This search asks at which strain along [100] under uniaxial stress TiGeO4 (P2_1/c) reaches a mean nearest-neighbour distance of 1.9171 Å, within 0.0006 Å. CP2K 2026.2 with rev-vdW-DF2 supplies the values. The available runs use -4.5, -3, -1.5 and 0 %, and nothing lies in between.

The search begins at 0 %, which gives 1.9262 Å.
So far the value is too high. We know that stretching a crystal usually moves its atoms apart. This points to -3 % as the next setting, and it yields 1.9174 Å.
This lies within the tolerance, so the search stops after two runs.